The question is at which biaxial strain in the (0001) plane the Fermi velocity of MoC (WC type) reaches 5.786 ×10⁵ m/s, within 0.007 ×10⁵ m/s. Calculations with r2SCAN in VASP answer it. No runs can be made at settings other than -0.75, 0, +0.75 and +1.5 %.

At 0 %, the first run gives 5.815 ×10⁵ m/s. The value is too high. A single run cannot show the direction. So a second run is made at +1.5 %, giving 5.708 ×10⁵ m/s. The last two results define a straight line. It meets the target near +0.41 %. The next run is at +0.75 %, the nearest available setting, and gives 5.785 ×10⁵ m/s. The target of 5.786 ×10⁵ m/s is met within the tolerance. The search stops here.

All runs from this protocol are collected in the following table. They appear in the order of execution.

```json
[
  {"strain (%)": 0, "mean Fermi velocity (×10⁵ m/s)": 5.815},
  {"strain (%)": 1.5, "mean Fermi velocity (×10⁵ m/s)": 5.708},
  {"strain (%)": 0.75, "mean Fermi velocity (×10⁵ m/s)": 5.785}
]
```